Exercise: at which share of Ag replaced by Ni does the lattice parameter c of Al3Ag2 (P-3m1) reach 4.874 Å, within 0.020 Å? Calculations with PBEsol in the unnamed plane-wave code answer this. The available settings are limited to 0, 25, 50, 75 and 100 %.

At 25 %, the first run gives 5.179 Å.

Too high. A single run does not tell the direction, so we try 50 % as well and get 5.065 Å.

Drawing a straight line through the last two points puts the target near 92 %. We run the nearest setting, 100 %, and get 4.874 Å.

This lies within the tolerance, so the search ends after three runs.